A target minimum optical phonon frequency of 26 cm⁻¹, with a tolerance of 1 cm⁻¹, is set for Ga2TeSe (P-6m2). The required pressure is located by calculations with PBE+D3(BJ) in GPAW 26.7.0. Only the settings 0, 1, 2 and 4 GPa are available for runs.

At 0 GPa, a value of 19 cm⁻¹ is obtained in the first run.

1 GPa was chosen next and gave 23 cm⁻¹. It was selected because the first run, made at an extreme setting, gave a value that was too low, which leaves only the settings on one side.

By linear estimate, the target should be reached at about 1.8 GPa. The next run is therefore made at 2 GPa, which gives 26 cm⁻¹.

This is within the tolerance, and the search ends after three runs.